Our goal is a maximum atomic spin moment of 3.65 μB, within 0.20 μB, among 12 crystals that contain arsenic. We compute the maximum atomic spin moment of one candidate after another with PBE+U in VASP 6.6.1. Previous calculations supply the volume per atom for all candidates, which the table shows.

```
candidate    structure  volume per atom (Å³)
CoAuAsO4        P2_1/c                 17.04
Fe2BiAsO6       Cmc2_1                 13.93
GdAsO4        I4_1/amd                 14.09
EuPd2As2        P4/mmm                 20.35
RbFeAsO4        Pna2_1                 18.25
GdAuAs            Pnma                 21.72
MnCuAsO4          Pnma                 12.89
Co2NiAs2O8      P2_1/c                 12.22
MnFe2As2O10       Fddd                 12.00
EuIrAs           P2_13                 23.41
LiMn2AsO6         Cmm2                 11.07
RbMnAs3O9        P-6c2                 17.09
```

Earlier results on crystals that contain arsenic point to a trend: where the volume per atom is larger, the maximum atomic spin moment is mostly larger. This trend guides the choice. Our first choice, EuIrAs, yields 6.72 μB. That is too high, so we turn to a crystal with a smaller volume per atom: CoAuAsO4, with 17.04 Å³. It gives 2.71 μB. A linear estimate from the last two results points to a volume per atom of about 18.53 Å³. We take RbFeAsO4, at 18.25 Å³ the closest remaining candidate, and obtain 3.72 μB. The result lies within the tolerance of the target, which makes this the crystal we seek.